We searched for the pressure that gave Al7CoCu4 (Cmm2) a density of 5.20 g/cm³, within 0.03 g/cm³. The calculations used r2SCAN in VASP. Runs were possible only at 0, 4, 8 and 16 GPa.

The first run was at 0 GPa. It gave 5.05 g/cm³. We had a value that was too low. The physics was clear: pressure raises the density. So 8 GPa came next. Its result was 5.35 g/cm³.

From the last two runs, a straight line gave about 4.0 GPa. We took 4 GPa, the closest available. It gave 5.20 g/cm³. The target was 5.20 g/cm³, and this result fell within the tolerance. The search ended.